### Finding the biaxial strain in the (001) plane that gives SiC (rock salt) a chosen density

At which biaxial strain in the (001) plane does the density of SiC (rock salt) reach 3.970 g/cm³, within 0.007 g/cm³? Calculations with PBE in CP2K answer this. Calculations are available only at 0, +1, +2 and +3 %.

The first result, at +2 %, is 3.923 g/cm³. +1 % comes next and gives 3.972 g/cm³. It was chosen because the value so far is too low and stretching a crystal usually lowers its density. That is close enough to 3.970 g/cm³. The search needed two runs in all. By interpolation, the value 3.970 g/cm³ itself lies at about +1.04 %.